Here is how I found the strain along [010] under uniaxial stress at which GaIn3Te3Se (Cm) has a volume per atom of 27.982 Å³, to within 0.010 Å³. All runs were done with r2SCAN in VASP. Bear in mind that the calculations can be set up at -1.5, -0.75, 0, +0.75 and +1.5 % and at no other settings.

To begin with I tried +1.5 %, which gave 28.109 Å³.

Since the value was too high and stretching a crystal usually gives it more volume, the sensible next step was +0.75 %. It gave 28.048 Å³.

On a straight line through the previous two points the target falls at about −0.06 %. Taking the nearest setting, 0 %, gave 27.985 Å³.

Since this lies within the tolerance, the search was complete after three runs.